Calculations with PW91 in GPAW determine which strain along [001] under uniaxial stress brings the uniaxial stress of NaLiCu2Se2 (P4mm) to 0.5 GPa, within 0.1 GPa. Only the settings -3, -1.5, +1.5 and +3 % are accessible to the calculations.

Run 1 is made at -1.5 %. Result: -0.2 GPa. With the result too low, the search turns to the side indicated by physics: more stretching needs more tensile stress. Accordingly, +1.5 % is run next and returns 0.2 GPa. The last two runs define a straight line that meets the target at about +3.7 %. At +3 %, the nearest setting available, the result is 0.5 GPa. The result matches 0.5 GPa within the tolerance. The search ends here.